At what biaxial strain in the (001) plane does the strain normal to the plane of ZrSO (P4/nmm) reach −1.188 %, within 0.100 %? Calculations with PBE in VASP 6.6.1 answer the question. Runs were possible at a fixed set of values, namely -1.5, -0.75, +0.75 and +1.5 %.

The search begins at +0.75 %, which gives −0.584 %. So far the value is too high. Physics tells us that a crystal that is stretched in a plane usually gets thinner across it. That points the search toward +1.5 %. The run there gives −1.143 %. That is within the tolerance, so the search ends here.